The strain along [001] under uniaxial stress is adjusted until the volume per atom of GaInAg2S4 (I-4) lies within 0.01 Å³ of 23.56 Å³. Each run uses PBE as implemented in VASP. The available runs cover the settings -2.4, -1.6, -0.8 and 0 %. No other setting can be run.

The initial setting is -2.4 %. It gives 23.52 Å³. The value obtained so far was too low. It is known that stretching a crystal usually gives it more volume. The next run therefore used -0.8 %, on the side this points to. It gave 23.60 Å³. Drawing a straight line through the last two points places the target near -1.60 %. At -1.6 %, the nearest setting, the result is 23.56 Å³. The result meets the target of 23.56 Å³ within the tolerance. No further run is needed, and the search ends after three runs.

The runs described above are summarised below in chronological order.

\begin{tabular}{lr}
\hline
strain (\%) & volume per atom (Å³) \\
\hline
-2.4 & 23.52 \\
-0.8 & 23.60 \\
-1.6 & 23.56 \\
\hline
\end{tabular}